Which share of Si replaced by Ge gives the wanted lattice parameter a for CoSi2 (fluorite)

The lattice parameter a of CoSi2 (fluorite) should come to 5.49 Å, within 0.01 Å. The question is which share of Si replaced by Ge achieves this. Runs with r2SCAN in VASP 6.6.1 are used to find out. Only 0, 25, 50, 75 and 100 % can be used. Other settings are not available for runs.

The first run is at 50 %. It gives 5.45 Å. That is too low. The direction is not yet known. A second run goes at 0 %. It gives 5.31 Å.

A straight line through the last two runs reaches the target at about 64 %. The nearest available setting is 75 %. It gives 5.52 Å. No setting meets the target. Its value, 5.49 Å, falls between the results for 50 % and 75 %. These two settings are neighbours. Both miss by more than the tolerance. 75 % comes closest, with 5.52 Å. Linear interpolation puts the target at about 64 %.